Choosing biaxial strain in the (0001) plane to set the mean nearest-neighbour distance of WMoN2 (P3m1)

At which biaxial strain in the (0001) plane does the mean nearest-neighbour distance of WMoN2 (P3m1) reach 2.150 Å, within 0.001 Å? I answer this with r2SCAN calculations in VASP. I can run calculations only at the following settings: -2.4, -1.6, -0.8 and 0 %.

Run one, at 0 %: 2.156 Å.

Result so far: too high. It is known that stretching a crystal usually moves its atoms apart, which points to -1.6 %. That run gives 2.145 Å.

From a straight line through the last two points, the target lies at roughly -0.87 %. I use -0.8 % and get 2.150 Å.

That is within the tolerance, so the search ends here.

The table below lists every run described above, in the order I made them.

```
strain (%)  mean nearest-neighbour distance (Å)
0                                         2.156
-1.6                                      2.145
-0.8                                      2.150
```